The aim of this search is to find the biaxial strain in the (100) plane at which the density of MgZnO2 (Cm) reaches 4.274 g/cm³, within 0.005 g/cm³. Each run is a PBEsol calculation in the unnamed plane-wave code. The set of settings for which runs can be carried out is fixed to -1, 0, +1 and +2 %.

The starting point is −1 %, and the result there is 4.311 g/cm³. The next setting follows from the fact that stretching a crystal usually lowers its density. Since the value so far is too high, the run is made at 0 %, and the result is 4.271 g/cm³.

This value matches 4.274 g/cm³ within the tolerance, which ends the search. An interpolation between the runs puts the point of exactly 4.274 g/cm³ at about −0.08 %.